The minimum direct gap of GaP (zinc blende) should come to 2.003 eV, within 0.010 eV. I search over the thickness of a film with (110) faces, with MS2 in GPAW. The structures were relaxed beforehand with PBEsol. My choice is limited to 3.8, 7.7, 11.5 and 15.4 Å.

First run, at 7.7 Å: 2.115 eV. Too high, direction unknown. I try 15.4 Å and get 2.010 eV. This result is within the tolerance, so no further runs are needed.